# Dependence of the minimum optical phonon frequency of TaAlCoRu (P4mm) on biaxial strain in the (001) plane

The target is a minimum optical phonon frequency of 147 cm⁻¹ for TaAlCoRu (P4mm), within 1 cm⁻¹. The corresponding biaxial strain in the (001) plane is located by a sequence of PBEsol calculations in VASP. Runs can be performed at -0.75, 0, +0.75 and +1.5 % and at no other settings.

At 0 %, the first calculation yields 143 cm⁻¹.

The first result lies below the target, but the direction in which to proceed cannot be inferred from one run. At -0.75 %, the value is 147 cm⁻¹. Since this is within the tolerance, the search terminates here, having required two runs.